# Selection from crystals that contain zirconium by shear modulus

Which of 10 crystals that contain zirconium has a shear modulus of 75 GPa, within 3 GPa? We calculate the shear modulus one candidate at a time with PET-OMAD-S in UPET 0.3.1.

The candidates and their formation energy, as obtained in earlier calculations, are:

```
candidate             formation energy (eV/atom)
Zr2TaGe2 (P4/mbm)                         -0.792
Zr3HfSi8 (Cm)                             -0.739
ZrHf5N6 (C2/m)                            -1.948
Zr2Hf3C2N3 (Cm)                           -1.635
ZrTa2 (Fmmm)                               0.082
ZrRu (CsCl type)                          -0.646
Zr2Hf2Si4SeS3 (I4mm)                      -1.256
Zr6PC2N (R3)                              -1.037
ZrHfC2 (P4/mmm)                           -0.969
ZrHf4N5 (Immm)                            -1.947
```

Among crystals that contain zirconium, previous calculations indicate that those with a higher formation energy tend to have a lower shear modulus. The search uses this trend.

Starting with ZrHf5N6, we obtain a shear modulus of 153 GPa. To lower the result, the search moves to a higher formation energy with ZrHfC2 (-0.969 eV/atom), which gives 147 GPa. Since the value lies above the target, we choose ZrTa2, a crystal with a higher formation energy (0.082 eV/atom). It returns 22 GPa. Since the value lies below the target, we choose ZrRu, a crystal with a lower formation energy (-0.646 eV/atom). It returns 77 GPa. This crystal meets the target of 75 GPa within the tolerance, so the search stops here.